Which thickness of a film with (010) faces gives Zn2CdHgS4 (Cm) the wanted electron affinity

Using VASP with r2SCAN, runs for Zn2CdHgS4 (Cm) at different values of thickness of a film with (010) faces are made until the electron affinity comes within 0.02 eV of 3.82 eV. The geometries used here come from an earlier relaxation with PBEsol. Only 3.9, 5.9, 7.9 and 9.9 Å are available as settings for the runs.

Run 1, at 7.9 Å, comes out at 4.03 eV. That is too high, and one run does not show which way to move, so a second run goes at 5.9 Å. It gives 3.83 eV. Close enough to 3.82 eV. Done after two runs.